Searching crystals of space group P4/mmm for the desired Young's modulus

Which of 12 crystals of space group P4/mmm has a Young's modulus of 255.07 GPa, within 8.00 GPa? The candidates were calculated one at a time with MACE-MPA-0 in MACE 0.3.16 to answer this. For each candidate, the mean nearest-neighbour distance is already known from previous calculations and is shown below.

| candidate | mean nearest-neighbour distance (Å) |
|---|---|
| ZrNiSi2 | 2.69 |
| Sc2PI3 | 2.84 |
| Cu6PbSb | 2.75 |
| Mg2InTlH6 | 2.15 |
| Co3Cu | 2.48 |
| TaCo2Ag | 2.63 |
| Co3Pt2Mo5 | 2.64 |
| MnNi6Pd5 | 2.59 |
| ZnCuTe2 | 2.81 |
| CaEuTi2O6 | 2.12 |
| In5Ag | 3.18 |
| HfRu2Ge | 2.69 |

Earlier results for crystals of space group P4/mmm show that those with a larger mean nearest-neighbour distance mostly have a lower Young's modulus, and this guided the choice of candidates.

1. For Co3Pt2Mo5, the first candidate, the calculated Young's modulus is 311.81 GPa.
2. Since the result lies above the target, the next candidate has a larger mean nearest-neighbour distance. It is ZnCuTe2, at 2.81 Å, and it gives 58.49 GPa.
3. Since the result lies below the target, the next candidate has a smaller mean nearest-neighbour distance. It is HfRu2Ge, at 2.69 Å, and it gives 256.82 GPa.

At 256.82 GPa, the result for HfRu2Ge meets the target of 255.07 GPa, which ends the search after three runs.